## Picking a crystal with a set formation energy from crystals that contain lead

Which of these 14 crystals that contain lead has a formation energy of -2.73 eV/atom, give or take 0.10 eV/atom? One candidate at a time, MACE-MPA-0 calculations in MACE answer that. From earlier calculations, the volume per atom of each candidate is already known:

| candidate | volume per atom (Å³) |
|---|---|
| K2PbO2 (Immm) | 23.43 |
| SiPb6O8 (F-43m) | 21.05 |
| MgSnPb (Fmmm) | 26.88 |
| La2SnPbO6 (I4/m) | 15.80 |
| ZrTi2PbO6 (I-42m) | 11.92 |
| HfNbPb2O6 (I4mm) | 14.45 |
| Be2PbS3 (P-3m1) | 16.40 |
| Si4Ge4PbC (Imm2) | 20.97 |
| BaGe2PbO6 (P4/mmm) | 12.31 |
| LaNbPb2O6 (Fm-3m) | 16.31 |
| BaSn2PbO6 (Pm) | 14.49 |
| Zn3PbS4 (P3m1) | 23.25 |
| BaSrRuPbO6 (I-4) | 15.30 |
| ZrHfPb2O6 (Imm2) | 14.93 |

For crystals that contain lead, earlier results suggest that a larger volume per atom usually comes with a higher formation energy, so the choice follows that trend. The first candidate is MgSnPb, and its formation energy comes out as -0.01 eV/atom. To bring the value down, HfNbPb2O6 is next, as its volume per atom is smaller (14.45 Å³). The result is -2.39 eV/atom. Based on a straight line through the previous two results, a volume per atom of about 12.67 Å³ should do it. That makes BaGe2PbO6 (12.31 Å³) the best choice left, and it gives -1.82 eV/atom. Against expectation, BaGe2PbO6 lands further from the target, which shows that volume per atom isn't the only factor. Since the result is above the target, I picked ZrTi2PbO6, with a smaller volume per atom of 11.92 Å³, and got -2.66 eV/atom. This crystal matches -2.73 eV/atom within tolerance, which ends the search.